Using GPAW at the PBEsol level, we search for the biaxial strain in the (001) plane at which the maximum zone-centre phonon frequency without LO shift of AlP (zinc blende) equals 432.5 cm⁻¹ within 0.6 cm⁻¹. The available runs are restricted to settings of -1, -0.5, 0, +0.5 and +1 %.

The first run, at 0 %, gives 434.9 cm⁻¹.

The result exceeds the target. As the direction of the dependence is not yet known, a further run at +0.5 % is performed, yielding 432.9 cm⁻¹.

This falls within the tolerance, and the search is accordingly concluded.